For WMo3N4 (C2/m), the strain along [001] under uniaxial stress that gives a transverse strain of -0.446 %, within 0.060 %, is sought with SevenNet-0 calculations in SevenNet. Only the settings -2, -1, +1 and +2 % are available for runs.

At -2 %, the result is 0.652 %. The current value is too high. As a crystal that is stretched in one direction usually shrinks across it, the search steps to +1 % and obtains -0.324 %. The step helped but fell short. A run further on, at +2 %, yields -0.634 %. No setting meets the target of -0.446 %. It lies between the results of the neighbouring settings +1 % and +2 %, but neither is within tolerance. The closest is +1 %, at -0.324 %. A straight line between the two results reaches the target at about +1.4 %.